## Adjusting biaxial strain in the (0001) plane to reach a target c-axis product of resistivity and mean free path in Ti2Ga (P6_3/mmc)

This search looks for the biaxial strain in the (0001) plane that brings the c-axis product of resistivity and mean free path of Ti2Ga (P6_3/mmc) to 7.56 ×10⁻¹⁶ Ω m² within 0.20 ×10⁻¹⁶ Ω m². All runs use PBEsol in VASP. We can run the calculations at -4.5, -3, -1.5 and 0 %, and at no other settings.

At -3 %, the first result is 7.91 ×10⁻¹⁶ Ω m².

That is too high, and one run does not show which way to go, so a second run follows at -1.5 %. It gives 6.95 ×10⁻¹⁶ Ω m². No available setting gives a result within the tolerance. The target 7.56 ×10⁻¹⁶ Ω m² falls between the results for -3 % and -1.5 %, two neighbours, and -3 % comes closest at 7.91 ×10⁻¹⁶ Ω m². Interpolating in a straight line gives about -2.5 %.